Runs with PBE+D3 in CP2K 2026.2 are to find the pressure at which the lattice parameter c of NaBiS2 (R-3m) is 19.903 Å, within 0.040 Å. Runs are possible only at 0, 1.5, 3 and 4.5 GPa.

The first setting, 0 GPa, gives 20.244 Å. The value is too high. Since pressure usually shortens the lattice parameters, the next setting is 1.5 GPa, which gives 19.914 Å. The target of 19.903 Å is met within tolerance, so the search stops here.